Using VASP 6.6.1 with HSE06, we calculate the band gap of 14 crystals that contain indium one at a time until one comes within 0.20 eV of 2.17 eV. The geometries were taken from an earlier relaxation carried out with PBEsol.

For guidance, the table below gives the known mean atomic mass of every candidate.

```
candidate    structure  mean atomic mass (u)
Al3InO6             R3                    29
AlInO3              Cc                    38
AlGaIn2As4          Pm                    78
AlIn3P4           P3m1                    62
InCuBr3         P2_1/c                    84
AlGa3In2P6          Cm                    54
In3AsP2             Cm                    80
GaIn2P3          I-4m2                    65
In4SbAs3         P-43m                   101
Na3InCo2O6        C2/m                    33
Al4InSb2As3        R3m                    69
In5SbAs2P2         R3m                    91
Sc2GaInO6          R-3                    37
KInH2O2             Pm                    31
```

Earlier results for crystals that contain indium show that those with a higher mean atomic mass mostly have a smaller band gap, which helps guide the choice here.

The search opens with In5SbAs2P2, and its band gap is 0.00 eV.

Since the result is below the target, the next candidate should have a lower mean atomic mass. We pick AlIn3P4 (62 u), which gives 1.98 eV.

That settles it: this is the crystal the search set out to find.